**Screening crystals of space group C2/m that contain oxygen for a target minimum direct gap**

Problem: find a crystal among 16 crystals of space group C2/m that contain oxygen with a minimum direct gap of 3.667 eV, within 0.100 eV. Method: calculate the minimum direct gap with r2SCAN+rVV10 in VASP, candidate by candidate. The crystal structures were relaxed beforehand with PBEsol. The mean atomic mass of every candidate is already known and is listed below.

| candidate | mean atomic mass (u) |
|---|---|
| HfTi3O8 | 37.51 |
| Ga2O3 | 37.49 |
| AlInCu2O4 | 41.61 |
| HfSn3O8 | 55.22 |
| V2CdO6 | 34.48 |
| Cd2As2O7 | 44.24 |
| Mg5ZnO6 | 23.57 |
| ZrHf2TiO8 | 52.01 |
| Li2AlGaO4 | 21.82 |
| Al2Ga2GeO8 | 30.31 |
| PbGeO3 | 65.57 |
| AlInO3 | 37.96 |
| Ba2LaNbO6 | 60.25 |
| ZrHf2GeO8 | 54.07 |
| TaAlO4 | 45.32 |
| La4AlCuO8 | 55.30 |

Among crystals of space group C2/m that contain oxygen, a higher mean atomic mass mostly goes with a smaller minimum direct gap, according to earlier results. We use this to choose the next candidate.

First, ZrHf2TiO8 is calculated. The result is 2.321 eV. Too low. A lower mean atomic mass should help, so the next candidate is HfTi3O8, with a mean atomic mass of 37.51 u. It gives 2.312 eV. This runs against the rule of thumb: HfTi3O8 takes us further from the target. Other factors besides the mean atomic mass play a part, so the search goes on. To bring the value up, we pick a crystal whose mean atomic mass is lower: Mg5ZnO6, at 23.57 u. The result is 4.591 eV. From a straight line through the two latest results, we expect the target near a mean atomic mass of 29.22 u. The nearest remaining candidate is Al2Ga2GeO8, with 30.31 u, which gives 3.697 eV. No further crystals need to be checked, since this one is within the tolerance of the target.